At which biaxial strain in the (0001) plane does the mean nearest-neighbour distance of Sb2Te2S (P3m1) reach 2.9057 Å, within 0.0020 Å? We answer this with PBE+D3(BJ) calculations in VASP. Our calculations admit no settings other than -3.6, -2.4, -1.2 and 0 %.

The first run, at 0 %, gives 2.9184 Å. The value so far is too high. Since stretching a crystal usually moves its atoms apart, the next run moves to -2.4 %, which gives 2.8973 Å. A linear estimate from the last two runs places the target near -1.4 %. We run at -1.2 %, the closest available setting, and obtain 2.9069 Å. The result is close enough to the target of 2.9057 Å, so no further run is needed.